This section identifies which of 11 crystals that contain selenium reaches a minimum direct gap of 1.15 eV to within 0.04 eV. Each candidate is calculated in turn with r2SCAN+D4 in VASP. The calculations start from structures previously relaxed with PBE+D3(BJ).

Below, each candidate is listed with its known mean atomic mass.

```
candidate     structure  mean atomic mass (u)
BiSbSe3            Pnma                 113.5
Bi5SbTe5Se4          Cm                 141.4
Sb4SeS5              Cm                  72.6
CdSe             P3_221                  95.7
Ga3InSe2S2         P3m1                  68.3
Al2Ga2Se3S         P3m1                  57.8
Sb4Se3S3         Pmc2_1                  82.0
ZnSe             P6_222                  72.2
InBiSe3             R3m                 112.1
GaSe             P6_3mc                  74.3
Bi2Sb2Te3Se3         Cm                 128.1
```

The choice of candidates follows a trend from earlier results for crystals that contain selenium: a higher mean atomic mass mostly comes with a smaller minimum direct gap.

As the first candidate, InBiSe3 has a minimum direct gap of 0.96 eV. This is below the target, so a crystal with a lower mean atomic mass is next: Sb4Se3S3, with 82.0 u. It gives 1.14 eV. It is the crystal that was looked for, and the search ends here.